# Finding the biaxial strain in the (10-10) plane that gives TeO3 (R-3c) a chosen minimum direct gap

For TeO3 (R-3c), what biaxial strain in the (10-10) plane gives a minimum direct gap of 2.83 eV within 0.03 eV? Calculations with HSE06, done in the unnamed code, will tell us. The structures themselves come from an earlier relaxation with r2SCAN, not from the method used for the properties. Keep in mind that the search is limited to the settings -1.6, -0.8, 0, +0.8 and +1.6 %, because runs can only be carried out at these.

The first run, at 0 %, gives 2.95 eV. The value is above the target. With only one point we cannot yet say in which direction to move, so we try −0.8 % next and get 3.07 eV. The last two runs define a straight line, and it meets the target at about +0.80 %. Since +0.8 % is the nearest setting we can use, we run there and find 2.81 eV. The value is within the tolerance, which completes the search after three runs.